### Screening crystals that contain oxygen for a wanted band gap

We have 11 crystals that contain oxygen and want the one whose band gap is 0.9 eV, within 0.1 eV. Each candidate gets its own PBEsol calculation in the unnamed plane-wave code, one after another.

Each candidate's mean nearest-neighbour distance is already known from earlier calculations, and the table below lists them:

\begin{tabular}{lrr}
\hline
candidate & structure & mean nearest-neighbour distance (Å) \\
\hline
SiO2 & C222\_1 & 1.614 \\
SnO2 & P3\_221 & 1.954 \\
TiSnO4 & I4\_1md & 1.964 \\
Sr2CaV2O7 & Amm2 & 2.050 \\
TiSnO3 & P4mm & 1.949 \\
Na2CO3 & P6\_3/mmc & 1.684 \\
Sr3Ca3V4O14 & Cmmm & 2.037 \\
TeO3 & Pnma & 1.927 \\
TiO & P-62m & 1.998 \\
KTaO3 & cubic perovskite & 2.158 \\
ZnO & wurtzite & 1.969 \\
\hline
\end{tabular}

For crystals that contain oxygen, earlier results show that the mean nearest-neighbour distance and the band gap mostly move in opposite directions, with a larger mean nearest-neighbour distance going along with a smaller band gap, and that guides the search.

1. Beginning with TiO, we get a band gap of 0.0 eV.
2. The value is too low. The next choice is therefore TeO3, which has a smaller mean nearest-neighbour distance of 1.927 Å, and its result is 1.3 eV.
3. Drawing a straight line through the last two points, the target should sit near a mean nearest-neighbour distance of 1.949 Å. The closest remaining candidate is TiSnO3, at 1.949 Å, which gives 0.9 eV.

So this is the crystal we were looking for.